# Sodium-doped crystals: selection by maximum gap near the Fermi level

The aim was to find which of 9 sodium-doped crystals had a maximum gap near the Fermi level of 2.66 eV, within 0.10 eV. The maximum gap near the Fermi level was calculated with PBE in GPAW for one candidate at a time.

For each candidate, the distance to the site's neighbours obtained in earlier calculations is listed in the table that follows.

```
candidate  crystal structure                      defect  mean distance to neighbours (Å)
RbKH2                   R-3m  Na-doped, cell of 28 atoms                           2.7086
CaF2                fluorite  Na-doped, cell of 24 atoms                           2.4771
CaCdF4                P4/mmm  Na-doped, cell of 24 atoms                           2.4733
SrS                rock salt  Na-doped, cell of 32 atoms                           3.0596
LiH                rock salt  Na-doped, cell of 54 atoms                           2.1570
PbF2                fluorite  Na-doped, cell of 24 atoms                           2.6357
Ca3SiO5                  R3m  Na-doped, cell of 27 atoms                           2.5024
CaMgF4                P4/mmm  Na-doped, cell of 24 atoms                           2.3916
Li5CuCl6                P3m1  Na-doped, cell of 36 atoms                           2.6420
```

Among sodium-doped crystals, a larger distance to the site's neighbours had been found mostly to go with a smaller maximum gap near the Fermi level in earlier results. The search made use of this trend.

1. Starting with Na-doped LiH, the calculation gave 3.07 eV.
2. Being too high, the result led to the choice of Na-doped CaMgF4, a crystal with a larger distance to the site's neighbours of 2.3916 Å, which yielded 6.17 eV.
3. Against the expected tendency, Na-doped CaMgF4 gave a value further from the target, so the distance to the site's neighbours could not account for everything. As the value exceeded the target, the next candidate was Na-doped SrS, whose distance to the site's neighbours was larger at 3.0596 Å. The result was 2.67 eV.

This crystal matched the target of 2.66 eV, and the search ended after three runs.